### A target Debye temperature among crystals that contain tin

Calculations with r2SCAN in the unnamed code are run on 11 crystals that contain tin in turn. The aim is a Debye temperature of 287.77 K. The tolerance is 20.00 K. For each candidate, the volume per atom is already known from earlier calculations. The table shows these values.

```
candidate                  volume per atom (Å³)
FeRu5Sn6 (C2/m)                           19.50
CoRu5Sn6 (C2/m)                           19.41
Mg2Sn (antifluorite)                      25.76
BaSnO3 (cubic perovskite)                 14.10
Zr2SnC (P6_3/mmc)                         18.07
SnO2 (P4_2/mnm)                           12.09
AuPdSnSb (P3m1)                           21.78
Sn3PbSe4 (Pm-3m)                          27.77
GeSnO4 (P-42_1m)                          10.65
Mg4SiSnO8 (F-43m)                         10.38
Si6Ge2Sn3C (P3)                           21.61
```

In earlier results for crystals that contain tin, the volume per atom and the Debye temperature mostly move in opposite directions. Candidates with a larger volume per atom are therefore expected to have a lower Debye temperature. This guides the choice.

The search begins with GeSnO4, which gives a Debye temperature of 635.67 K. Since the value is too high, the next crystal needs a larger volume per atom. Si6Ge2Sn3C has a volume per atom of 21.61 Å³. Its calculated value is 424.79 K. The value is too high. Mg2Sn is calculated next, because its volume per atom of 25.76 Å³ is larger. The result is 351.87 K. The result lies above the target. The search moves to a larger volume per atom. The next candidate is Sn3PbSe4, with 27.77 Å³. It yields 234.75 K. The interval for the wanted volume per atom is now bounded by 25.76 Å³ and 27.77 Å³. This interval follows from the results so far and the search rule. No untried candidate lies inside it, so the search ends here. In total, four runs were made. The nearest value came from Sn3PbSe4, at 234.75 K.